We ask at which pressure the lattice parameter a of Al2Cu (I4/mcm) reaches 5.9241 Å, within 0.0090 Å, and answer with PBEsol calculations in VASP. Runs are available at 0, 1.5, 3 and 6 GPa and at no other setting.

Our first run uses 0 GPa and returns 5.9961 Å. With the value too high, the study turns to the side that the physics favours, because pressure usually shortens the lattice parameters. It runs 1.5 GPa and obtains 5.9699 Å. A straight line through the last two runs reaches the target at about 4.1 GPa. The nearest available setting, 3 GPa, gives 5.9446 Å. Since the last step goes the right way but stops short, we move on to 6 GPa and get 5.8986 Å. No available setting meets the tolerance. The neighbouring settings 3 GPa and 6 GPa bracket the target of 5.9241 Å, yet both miss it. Of the two, 3 GPa comes closest at 5.9446 Å. Linear interpolation places the target at about 4.3 GPa.